# Identification of a crystal with a prescribed formation energy among crystals that contain magnesium

The task is to identify which of 11 crystals that contain magnesium has a formation energy of −2.3618 eV/atom within 0.0900 eV/atom. Candidates are calculated one after another with HSE06, using VASP. The candidates are listed below together with their volume per atom, taken from earlier calculations.

| candidate | structure | volume per atom (Å³) |
|---|---|---|
| YMgNO | P4/mmm | 12.564 |
| Mg2HgAs2 | P3m1 | 21.684 |
| MgHg2PbTe4 | R3m | 37.767 |
| Mg4ZnSnO6 | P-3m1 | 10.348 |
| MgSn2S3 | Immm | 22.463 |
| MgNbVO6 | Cm | 11.694 |
| MgVSe2 | C2/m | 19.674 |
| MgGe2SeS2 | I4/mmm | 19.866 |
| MgInSb | half-Heusler | 29.360 |
| Mg2SiGeO6 | C2/m | 8.568 |
| MgAlGaO4 | Imma | 9.902 |

In earlier results for crystals that contain magnesium, the volume per atom and the formation energy mostly increase together. This relation, limited to crystals that contain magnesium, served as a guide in the search. Starting with MgHg2PbTe4, a value of −0.4404 eV/atom is obtained. With the result above the target, Mg2HgAs2 is selected next for its smaller volume per atom of 21.684 Å³. This yields −0.4223 eV/atom. The rule of thumb is not followed by Mg2HgAs2, whose result moved away from the target. Factors other than the volume per atom therefore play a role, and the search is continued. Since the value is too high, the search moves to a smaller volume per atom. For Mg2SiGeO6, with 8.568 Å³, −2.4113 eV/atom is obtained. As this value lies within the tolerance of the target, the search among the crystals was concluded with this candidate.